### Determination of the biaxial strain in the (001) plane at which SiGeSnPb (Pmm2) reaches a specified strain normal to the plane

At which biaxial strain in the (001) plane does the strain normal to the plane of SiGeSnPb (Pmm2) come to -3.540 %, to within 0.300 %? Calculations with PET-OMAD-S in UPET are used to answer this. Calculations are available only at the following settings: -3, -1.5, +1.5 and +3 %.

At -1.5 %, the initial calculation yields 1.645 %. So far the result is too high. It is known that a crystal that is stretched in a plane usually gets thinner across it. The search therefore moves to +3 %, which yields -3.528 %. This is close enough to the target of -3.540 % to satisfy the tolerance. The search therefore ends, having required two runs.